Our task is to find the pressure that brings the mean nearest-neighbour distance of Ba3ZrTi2O9 (Pmm2) to 2.1262 Å, within 0.0010 Å. Each trial is a calculation with SevenNet-l3i5, run in SevenNet. The choice is restricted. Runs are possible at 0, 2.5, 5 and 10 GPa, and not at values in between.

A first calculation at 0 GPa gives 2.1375 Å. Here the result is too high. Since pressure usually brings the atoms closer together, we can tell where to look rather than guess. The next run uses 2.5 GPa, and it yields 2.1317 Å. A straight line through the last two runs reaches the target at about 4.9 GPa. The nearest available setting is 5 GPa, which gives 2.1263 Å. This meets the target of 2.1262 Å within the tolerance. The search took three runs.